Search for AlN (zinc blende): at what share of Al replaced by In is the maximum zone-centre vibration frequency equal to 557 cm⁻¹, within 7 cm⁻¹? Each run is a PBEsol calculation in VASP 6.6.1. Runs are available only at 0, 25, 50, 75 and 100 %.

At 50 %, the first run gives 648 cm⁻¹. That is too high. One run does not show which way to go. A second run is made at 25 %. It gives 674 cm⁻¹.

The value moved the wrong way. Going to the other side, at 75 %, gives 632 cm⁻¹. That step was too small. The next run goes further, to 100 %. It gives 561 cm⁻¹. This is within the tolerance. The search ends.

For reference, the table repeats all runs in the order they were carried out.

| share replaced (%) | max. vibration at Γ (cm⁻¹) |
|---|---|
| 50 | 648 |
| 25 | 674 |
| 75 | 632 |
| 100 | 561 |